## Finding the biaxial strain in the (001) plane at which Sr2HfRuO6 (P4/mmm) reaches a target mean nearest-neighbour distance

The biaxial strain in the (001) plane is sought at which the mean nearest-neighbour distance of Sr2HfRuO6 (P4/mmm) reaches 2.1580 Å, within 0.0030 Å. This is answered by calculations with PBE in VASP. Calculations can be carried out at -3.6, -2.4, -1.2 and 0 %, and at no other settings.

The search is started at -3.6 %. The result is 2.1208 Å.

The present value is too low. The side to search is set by a known relation: stretching a crystal usually moves its atoms apart. Accordingly -1.2 % is used. It yields 2.1591 Å.

The tolerance is met, so no further runs are needed.